Locating a target volume per atom for Nb5C2N3 (R-3m) by scanning the biaxial strain in the (10-10) plane

We determine the biaxial strain in the (10-10) plane at which the volume per atom of Nb5C2N3 (R-3m) reaches 10.95 Å³ within 0.01 Å³, using PBE calculations in VASP. Runs are available at -1, -0.5, 0, +0.5 and +1 % and at no intermediate values.

The first run, at 0 %, gives 11.02 Å³.

Because stretching a crystal usually gives it more volume, a result that is too high points to -0.5 % as the next setting. This run gives 10.95 Å³.

Agreement with the target of 10.95 Å³ is within the tolerance, which concludes the search after two runs.